**Crystals of four elements with a given mean nearest-neighbour distance**

Which of 9 crystals of four elements has a mean nearest-neighbour distance of 1.8931 Å, within 0.0300 Å? The mean nearest-neighbour distance is calculated for one candidate at a time with PET-MAD-S 1.6 in UPET. For each candidate the mean atomic mass is known beforehand:

```
candidate	mean atomic mass (u)
TaWSi2Ge2 (Amm2)	94.4
Hf2TiMoN2 (Amm2)	88.1
CdPdPtSb (P3m1)	133.9
YScInN3 (P3m1)	48.5
ZrTaSiGe (Pmmm)	93.2
ScIn2Cu3O6 (C2/m)	46.8
Cs2AuAsI6 (P4/mmm)	129.9
Nb4Al2CN (P-3m1)	56.5
MgCd3TeSe3 (P3m1)	90.8
```

In earlier results for crystals of four elements, those with a higher mean atomic mass mostly showed a larger mean nearest-neighbour distance. Candidates are chosen with this in mind.

Calculation begins with TaWSi2Ge2, whose mean nearest-neighbour distance is 2.6678 Å. Too high, so the search turns to a lower mean atomic mass, choosing ScIn2Cu3O6 (46.8 u), which gives 1.9118 Å. The search ends here, as this crystal fulfils the requirement.